Locating the pressure at which MgZnO2 (P-4m2) attains a given density

At what pressure does the density of MgZnO2 (P-4m2) reach 4.41 g/cm³, within 0.04 g/cm³? We answer this with PBEsol calculations in VASP. Runs are limited to 0, 5, 10 and 15 GPa, and no intermediate settings are available.

A first calculation is made at 10 GPa and gives 4.55 g/cm³. Physically, pressure raises the density. As the value so far is too high, the next run was made with 0 GPa, which yields 4.26 g/cm³. From the last two runs, a linear estimate puts the target at roughly 5.2 GPa. The run at 5 GPa, the nearest available setting, gives 4.42 g/cm³. With this, the target of 4.41 g/cm³ is met within the tolerance, and the search stops here.